**Al5Ga2As7 (C2): determination of the biaxial strain in the (100) plane that yields a specified volume per atom**

The target is a volume per atom of 22.942 Å³ ± 0.080 Å³ for Al5Ga2As7 (C2). The biaxial strain in the (100) plane is varied, and each setting is evaluated with PBEsol in GPAW. Calculations are available only at -3, -1.5, 0, +1.5 and +3 %.

Starting at -3 % gave 22.199 Å³. Because stretching a crystal usually gives it more volume, a result that is too low indicates on which side the next setting lies. -1.5 % was therefore run, giving 22.591 Å³.

Joining the last two results by a straight line puts the target at roughly -0.2 %. At 0 %, the nearest available setting, the result was 22.985 Å³. The target of 22.942 Å³ is thereby met within the tolerance, and the search was stopped.